### Target volume per atom of MgS (rock salt): scan over share of S replaced by Se

Calculations with PBEsol in VASP were run for MgS (rock salt) to find the share of S replaced by Se giving a volume per atom of 19.94 Å³, within 0.10 Å³. Calculations were possible only at 0, 62.5, 75 and 100 %, so the search was restricted to these settings.

Starting at 75 %, the calculation returned 19.51 Å³.

Because the value was too low and one run could not tell the direction, the next run was placed at 100 %. It gave 20.21 Å³. The search ended without a match. Between 75 % and 100 %, which are neighbours among the available settings, the result crossed 19.94 Å³, yet neither value was close enough. Of the two, 100 % was closer with 20.21 Å³. Interpolating linearly gave an estimate of about 90 %.